**Setting strain along [010] under uniaxial stress so that Sc4Al2GaInN8 (P2/m) has the wanted volume per atom**

The aim is to find the strain along [010] under uniaxial stress at which Sc4Al2GaInN8 (P2/m) has a volume per atom of 10.45 Å³, to within 0.01 Å³. The runs use PBEsol in the unnamed code. Only the settings -1, 0, +1 and +2 % are available, so the search is limited to these values.

At 0 %, the first result is 10.49 Å³. The value so far is too high. Since stretching a crystal usually gives it more volume, we move to −1 %, which gives 10.43 Å³. Between the neighbouring settings −1 % and 0 % lies the target of 10.45 Å³, and neither result is within the tolerance. The nearest is −1 %, at 10.43 Å³. Linear interpolation between the two results places the target at roughly −0.7 %.